Search among crystals of space group Imm2 that contain nitrogen for a crystal with the wanted transverse speed of sound

We are looking for a crystal with a transverse speed of sound of 4.29 km/s, give or take 0.10 km/s, among 15 crystals of space group Imm2 that contain nitrogen. Each candidate is calculated in turn with PET-MAD-S 1.6, using UPET.

The mean atomic mass is available for all the candidates, as follows.

| candidate | mean atomic mass (u) |
|---|---|
| BaGe6N8 | 45.68 |
| Zr2NbCN2 | 52.56 |
| ScAlGaN3 | 30.61 |
| Ti2NbCN2 | 38.11 |
| In2BAsN2 | 57.23 |
| CaGe6N8 | 39.19 |
| TiMoN2 | 42.96 |
| Ga5P4N | 48.65 |
| Hf2NbCN2 | 81.65 |
| ZrHf4C4N | 86.72 |
| Al4GaP4N | 31.56 |
| Ga2InAsN2 | 59.53 |
| YSc2In2N5 | 47.85 |
| Al3AsPN | 33.47 |
| Al5P4N | 27.28 |

Previous results suggest that, for crystals of space group Imm2 that contain nitrogen, the transverse speed of sound is mostly lower where the mean atomic mass is higher. Candidates are picked with this in mind.

Starting with BaGe6N8: 3.71 km/s. Since that is too low, Al3AsPN is run next for its lower mean atomic mass (33.47 u). It gives 4.31 km/s. This is the crystal we were looking for, so the search stops here.